## Screening crystals of space group F-43m for a target net spin moment per atom

Among 9 crystals of space group F-43m, we searched for one with a net spin moment per atom of 1.3 μB, within 0.1 μB, calculating one candidate at a time with the unnamed plane-wave code at the r2SCAN level. The mean nearest-neighbour distance of each candidate is known from earlier calculations and is listed in the following table.

```
candidate   mean nearest-neighbour distance (Å)
TiNi4SnO8                                 1.944
BaCaGaRuO6                                2.118
TiNi4PbO8                                 1.960
MnCoRuSi                                  2.493
MnCoRhGe                                  2.552
TiNi4SiO8                                 1.824
TiNi4GeO8                                 1.876
Mn2AlCo                                   2.558
GaFe2Pt                                   2.581
```

The choice among the candidates is guided by earlier results for crystals of space group F-43m, in which a larger mean nearest-neighbour distance mostly came with a larger net spin moment per atom.

The first candidate is TiNi4GeO8, with a calculated net spin moment per atom of 0.6 μB.

Since the result falls short of the target, we moved to a larger mean nearest-neighbour distance and calculated BaCaGaRuO6 (2.118 Å), obtaining 0.3 μB.

The value for BaCaGaRuO6 departs further from the target, against the expected trend, so the mean nearest-neighbour distance is evidently not the only factor. As the result is too low, GaFe2Pt was taken next because of its larger mean nearest-neighbour distance, 2.581 Å, and it gives 1.4 μB.

This matches the target of 1.3 μB within the tolerance, so this crystal is the one in question.